## A wanted maximum zone-centre phonon frequency without LO shift among crystals of space group I4/mcm: search notes

Target: a maximum zone-centre phonon frequency without LO shift of 287.90 cm⁻¹ (tolerance 10.00 cm⁻¹) among 14 crystals of space group I4/mcm. I run PET-OMAD-S in UPET on one candidate after another. The candidates with their known mean atomic mass:

```
candidate  mean atomic mass (u)
InP                        72.9
Sc2Ir                      94.0
GaTlSe2                   108.0
GaInTe2                   109.9
Ni2B                       42.7
TlPbBr3                   130.3
LiInSe2                    69.9
InSbSe2                    98.6
SrB2C2                     26.7
KInSe2                     78.0
CsInSe2                   101.4
Ti2Ir                      96.0
Ti2Fe                      50.5
Zr2Fe                      79.4
```

In earlier results for crystals of space group I4/mcm, mean atomic masses and maximum zone-centre phonon frequencies without LO shift mostly move in opposite directions, a higher mean atomic mass with a lower maximum zone-centre phonon frequency without LO shift. That guides which candidate I try.

First candidate: Zr2Fe. Its maximum zone-centre phonon frequency without LO shift comes out as 203.04 cm⁻¹.

Since the value is too low, I pick LiInSe2, whose mean atomic mass is lower at 69.9 u. Result: 240.63 cm⁻¹.

Linear estimate: a mean atomic mass of about 58.0 u. Among the remaining crystals Ti2Fe comes closest at 50.5 u. It gives 289.76 cm⁻¹.

This is the crystal sought. Search finished after three runs.